I looked for the pressure that gives YScAlN3 (Imm2) a volume per atom of 11.1 Å³, allowing 0.1 Å³ either way. The calculations use PBE in CP2K. The available runs cover 0, 4, 8 and 12 GPa and nothing in between.

The first run, at 0 GPa, gives 11.8 Å³.

At this point the value was too high, and it is known that pressure lowers the volume per atom. Following that, I tried 8 GPa, which gave 11.3 Å³.

From a straight line through the last two runs I expect the target near 11.2 GPa, so I go to 12 GPa, the closest available. The result is 11.1 Å³.

That meets the target: at 12 GPa the value is 11.1 Å³, reached after three runs.